Target: a film height of 10.954 Å for GeSb2Te2Se2 (single layer), within 0.006 Å. Setting varied: strain along a shortest lattice vector under uniaxial stress. Method: PET-MAD-S 1.6 in UPET. Values are available at 0, +0.75, +1.5 and +2.25 %. Other settings have no entries.

The first run, at 0 %, gives 10.997 Å. The first result, from an end setting, was too high. Settings on one side are all that is left. We try +1.5 % next. The result is 10.918 Å. Drawing a straight line through the last two results puts the target near +0.82 %. The closest setting we can use is +0.75 %. The result is 10.956 Å. This is within the tolerance. The search ends here.